The question addressed here is which of 11 crystals that contain strontium reaches a bulk modulus of 52 GPa, allowing a deviation of 3 GPa. Candidates were calculated singly with SevenNet-l3i5 in SevenNet. The volume per atom of each candidate is known from earlier calculations and is listed in the table below.

| candidate | structure | volume per atom (Å³) |
|---|---|---|
| Sr2NiCuP2 | P-6m2 | 20.5 |
| SrMg2N2 | P4mm | 16.9 |
| Sr2TiPbO6 | P4mm | 15.1 |
| SrCaSn2O6 | P4/mmm | 13.7 |
| Sr2NiCuSb2 | P-6m2 | 25.8 |
| SrZn2Ga2 | P4/nmm | 20.9 |
| SrLiAl | P6_3/mmc | 28.3 |
| BaSrIN | R3m | 30.3 |
| Sr2SnPbO6 | P4/mmm | 14.9 |
| SrMnTeO6 | P312 | 14.0 |
| Sr2NiCuAs2 | P-6m2 | 22.2 |

The selection is guided by earlier results for crystals that contain strontium: in these, a larger volume per atom mostly goes with a lower bulk modulus. The search begins with BaSrIN, which gives 36 GPa. The value lies below the target. SrLiAl, whose volume per atom is smaller at 28.3 Å³, is therefore calculated next and gives 23 GPa. The result for SrLiAl does not follow the expected trend and moves away from the target. The volume per atom is therefore only a partial guide, and further candidates are considered. As the result falls short of the target, the search moves to a smaller volume per atom. The next candidate, Sr2NiCuAs2 (22.2 Å³), yields 59 GPa. The next candidate is Sr2NiCuSb2, selected for its larger volume per atom of 25.8 Å³, since the previous value was too high. Its result is 53 GPa. This is the crystal that was looked for, and the search concludes after four runs.